Target: a volume per atom of 25.356 Å³ for ZrHf2Se5S (P3m1), with a tolerance of 0.020 Å³. We vary the strain along [0001] under uniaxial stress and calculate each case with rVV10 in the unnamed plane-wave code. Only -0.5, 0, +0.5 and +1 % are possible settings for a run here.

At +1 % the result is 25.556 Å³. We are too high at the moment. We know that stretching a crystal usually gives it more volume. That points to +0.5 %, which gives 25.448 Å³. A straight line through the last two runs reaches the target at about +0.07 %. The nearest available setting is 0 %, and it gives 25.346 Å³. That lands within the tolerance around the target 25.356 Å³, and we stop.